Looking through crystals of space group Cmc2_1 for a suitable minimum direct gap

There are 14 crystals of space group Cmc2_1 to choose from, and the one wanted has a minimum direct gap of 2.2 eV, to within 0.1 eV. Its minimum direct gap is found by calculations with PBEsol in VASP 6.6.1, done for one candidate after another.

From previous calculations, the mean nearest-neighbour distance is known for all of the candidates. These values are collected in the table.

```
candidate   mean nearest-neighbour distance (Å)
K2S3                                       2.51
GaIn2N3                                    2.02
Ba2Nb2O7                                   2.04
Na2GeO3                                    1.93
LuTaO4                                     1.99
K2Se3                                      2.76
Sc2HfO5                                    2.03
Zn3Se2S                                    2.36
Al2O3                                      1.73
Cd3Se2S                                    2.56
Zr3N2O3                                    2.07
Zn2CdSe3                                   2.48
Ba2InSbSe5                                 2.77
Li2PbO3                                    1.97
```

For crystals of space group Cmc2_1, previous calculations suggest that a larger mean nearest-neighbour distance usually goes together with a smaller value of the minimum direct gap. The search made use of this trend.

Sc2HfO5 is calculated first, with a result of 4.7 eV. The value is too high. The next choice is therefore Cd3Se2S, which has a larger mean nearest-neighbour distance of 2.56 Å, and its result is 0.7 eV. A straight line through the two latest results points to a mean nearest-neighbour distance near 2.36 Å. The remaining candidate closest to this is Zn3Se2S (2.36 Å). The calculation yields 1.6 eV. The result lies below the target, so Zr3N2O3 is tried next, as its mean nearest-neighbour distance is smaller (2.07 Å). It gives 2.8 eV. Since no untried candidate has a mean nearest-neighbour distance between 2.07 Å and 2.36 Å, which is where the results and the search rule place the wanted crystal, the search ends without a result. Zr3N2O3 came closest, with 2.8 eV.